For HfSiC2 (R3m), we search for the strain along [0001] under uniaxial stress that gives a minimum direct gap of 1.290 eV within 0.006 eV, using optB88-vdW in CP2K 2026.2. Runs exist only at the following settings: -2, -1, 0, +1 and +2 %.

We start at −2 % and obtain 1.380 eV.
A value that is too high at the outermost setting leaves only one direction open. The search therefore tries 0 % next and obtains 1.319 eV.
Drawing a straight line through the last two results, we expect the target at about +1.0 %. The run at +1 %, the nearest option, yields 1.287 eV.
The target, 1.290 eV, is reached within the tolerance, and the search stops.